To find the pressure that gives Si3Ge5 (P3m1) a minimum direct gap of 1.12 eV within 0.01 eV, I ran HSE06 calculations in VASP. The geometries come from a prior relaxation with PBE. Settings other than 0, 2, 4 and 6 GPa cannot be run.

The first run, at 6 GPa, gives 1.15 eV.

With the first run at the limit of the range giving a value that was too high, every remaining setting lies on one side of it. Next in line was 4 GPa, which gave 1.08 eV.

Between the neighbouring settings 4 GPa and 6 GPa, the result crosses 1.12 eV, but neither one is within the tolerance. So no available setting meets the target. The closest result is 1.15 eV, from 6 GPa. Linear interpolation puts 1.12 eV at about 5.1 GPa.